### Candidates among crystals that contain indium for a specified maximum zone-centre phonon frequency without LO shift

This brief looks among 11 crystals that contain indium for one with a maximum zone-centre phonon frequency without LO shift of 294 cm⁻¹, with a tolerance of 20 cm⁻¹. Runs use PET-MAD-S 1.6 in UPET, one candidate at a time.

I start from the volumes per atom of the candidates, which earlier calculations provide:

| candidate | volume per atom (Å³) |
|---|---|
| Sc2AlIn3N6 (Amm2) | 11.5 |
| In3Au3P2N2 (P4mm) | 19.3 |
| Sc4Al2InN7 (I4mm) | 10.7 |
| In5Sb4As (Imm2) | 33.6 |
| AlGa2In2As5 (R3m) | 25.1 |
| InBBiAs (R3m) | 24.6 |
| AlGaIn2Te4 (I-42m) | 31.2 |
| AlGaIn2Sb4 (Pmm2) | 32.0 |
| AlGaInP3 (Imm2) | 22.1 |
| LiInTe2 (I4/mcm) | 29.6 |
| In2TeC (R3m) | 24.8 |

Within crystals that contain indium, earlier results link a larger volume per atom to a lower maximum zone-centre phonon frequency without LO shift in most cases. I let this steer the search.

The first candidate is Sc4Al2InN7, and its maximum zone-centre phonon frequency without LO shift comes out as 793 cm⁻¹. The result is above the target. Next is AlGaIn2Sb4, whose volume per atom is larger at 32.0 Å³. It gives 301 cm⁻¹. This is the crystal I was looking for, so the search ends here.